We now ask which of 10 crystals that contain platinum has a density of 10.164 g/cm³, within 0.300 g/cm³, calculating the density for one candidate at a time with PBEsol in GPAW.

We already know the mean atomic mass of all the candidates, and it is given in the following table.

```
candidate              mean atomic mass (u)
Na2PtH4 (I4/mmm)                         35
NbPtSi (half-Heusler)                   105
Co2NiPtSi8 (C2/m)                        50
Fe5CoNiPt (P4/mmm)                       74
PtMoGe (I4mm)                           121
V4Pd5Pt3 (C2)                           110
Cs2PdPt2Se4 (Fmmm)                      120
PtSi (NiAs type)                        112
CoPtSi2 (Pmc2_1)                         78
Cu2Pt2Te3S (I4/mmm)                     117
```

Earlier results for crystals that contain platinum show that those with a higher mean atomic mass mostly have a higher density, and this guides our choice among the candidates.

We start with V4Pd5Pt3, whose density comes out as 13.048 g/cm³. Since the result is too high, CoPtSi2 comes next. Its mean atomic mass of 78 u is lower. The calculation gives 9.803 g/cm³. Since the value is too low, the search turns to a higher mean atomic mass, choosing NbPtSi (105 u). It gives 9.990 g/cm³. That falls within the tolerance, so the search ends here with this crystal after three runs.